# Search over share of F replaced by Cl for a wanted density of CaF2 (fluorite)

Calculations with PBEsol in VASP determine the share of F replaced by Cl that brings the density of CaF2 (fluorite) to 2.678 g/cm³ within 0.030 g/cm³. Runs are possible only at 0, 12.5, 62.5, 75 and 100 %.

At 12.5 % the value is 3.083 g/cm³.

Too high, direction unknown from one run. Second run at 62.5 % gives 2.657 g/cm³.

That matches 2.678 g/cm³ within tolerance, and the search stops here, after two runs.